At what biaxial strain in the (010) plane does Hf2Mo2CN (Cmmm) arrive at a density of 11.393 g/cm³, give or take 0.030 g/cm³? The search below answers this with PBEsol calculations in VASP 6.6.1. Because runs can only be performed at 0, +1, +2 and +3 %, the question comes down to choosing among these settings.

A first calculation at 0 % yields 11.582 g/cm³. So far the result is too high. Physics offers a guide here: stretching a crystal usually lowers its density. Following that hint, the next run uses +2 % and yields 11.322 g/cm³.

A straight line through the last two runs reaches the target at about +1.5 %. The nearest available setting is +1 %, which gives 11.454 g/cm³. Settings +1 % and +2 % sit next to each other in the available range, and the target of 11.393 g/cm³ falls between their results. Neither is close enough to count, however. The best that can be offered is +1 %, which gives 11.454 g/cm³, together with a linear estimate of about +1.5 % for where the target would be reached.